# Finding the strain along [001] under uniaxial stress that gives Sc4GaIn2N7 (I4mm) a chosen volume per atom

The question was at which strain along [001] under uniaxial stress the volume per atom of Sc4GaIn2N7 (I4mm) reached 11.642 Å³, within 0.006 Å³. We answered it with r2SCAN calculations in VASP. We could run the calculations at 0, +0.8, +1.6 and +2.4 % and at no other settings.

At 0 %, the first run gave 11.599 Å³. Stretching a crystal usually gives it more volume. The value so far was too low, so this fixed the side to search. We ran +1.6 % and obtained 11.684 Å³. Fitting a straight line to the last two points gave about +0.81 %. At +0.8 %, the nearest available setting, the value was 11.640 Å³. This was within the tolerance. The search stopped.